17 crystals that contain indium are candidates. Target maximum zone-centre phonon frequency without LO shift: 522.72 cm⁻¹, within 20.00 cm⁻¹. Each is calculated in turn with PBEsol in VASP 6.6.1. Mean nearest-neighbour distance for each candidate, from earlier calculations:

```
candidate   structure  mean nearest-neighbour distance (Å)
In3BSb4         P-43m                               2.5244
Sc2AlInN4       P-4m2                               2.0388
AlGaIn4N6        P3m1                               2.0309
AlIn2SbAs2      I-4m2                               2.5984
YAl2InN4        P-42m                               1.9964
AlInCdO4          R3m                               1.9973
InAuPdSb         P3m1                               2.7452
AlInSbP         P-4m2                               2.5412
ScGaIn4N6        C2/m                               2.2411
CsInBrCl         P4mm                               3.3868
In2CdTe4          I-4                               2.8092
Li2ScInO4       P-3m1                               1.8682
Na2InAgF6       Fm-3m                               2.3012
In2Ni3Cu        P-6m2                               2.5074
GaInSbN           R3m                               2.1816
InP          wurtzite                               2.5427
AlIn2SbN2        Imm2                               2.1615
```

For crystals that contain indium, earlier results link a larger mean nearest-neighbour distance mostly to a lower maximum zone-centre phonon frequency without LO shift, which guides the next choice. Start with In2CdTe4. Its maximum zone-centre phonon frequency without LO shift is 173.46 cm⁻¹. That is too low, so the next candidate has a smaller mean nearest-neighbour distance: ScGaIn4N6, with 2.2411 Å. It gives 593.21 cm⁻¹. By a straight line through the last two points, the target lies near 2.3365 Å in mean nearest-neighbour distance. Na2InAgF6 (2.3012 Å) is nearest and gives 514.17 cm⁻¹. Done: Na2InAgF6 gives 514.17 cm⁻¹, in three runs.